Finding the pressure at which AgCNO (Cmcm) reaches the wanted minimum direct gap

Goal: the pressure at which the minimum direct gap of AgCNO (Cmcm) reaches 2.050 eV, within 0.020 eV. Calculations with r2SCAN+rVV10 in VASP 6.6.1 answer this. The structures used here had been relaxed with r2SCAN+D3(BJ). Runs are possible only at 0, 2, 4, 6 and 8 GPa.

Starting at 0 GPa gives 2.494 eV.

Result of the first run: too high, at the end of the range of settings. The search therefore continues on the one remaining side, with 2 GPa, which gives 2.331 eV.

A linear estimate from the last two runs puts the target near 5.4 GPa. We run at 6 GPa, the closest available setting, and get 2.170 eV.

A straight line through the last two runs reaches the target at about 9.0 GPa. The nearest available setting, 8 GPa, gives 2.039 eV.

The result meets the target of 2.050 eV within tolerance, and the search is complete.